Calculations with PBEsol in Quantum ESPRESSO 7.5 determine which biaxial strain in the (110) plane brings the strain normal to the plane of TiVO4 (I-4m2) to -1.370 %, within 0.200 %. The settings at which a run can be performed are -2.4, -1.2, +1.2 and +2.4 %, and no intermediate values are available.

The first run, at +2.4 %, gives -2.522 %. With the result too low, the search turns to the side indicated by physics: a crystal that is stretched in a plane usually gets thinner across it. Accordingly, -1.2 % is run next and returns 1.243 %. The last two runs define a straight line that meets the target at about +1.3 %. At +1.2 %, the nearest setting available, the result is -1.254 %. The value is within the tolerance. The search ends.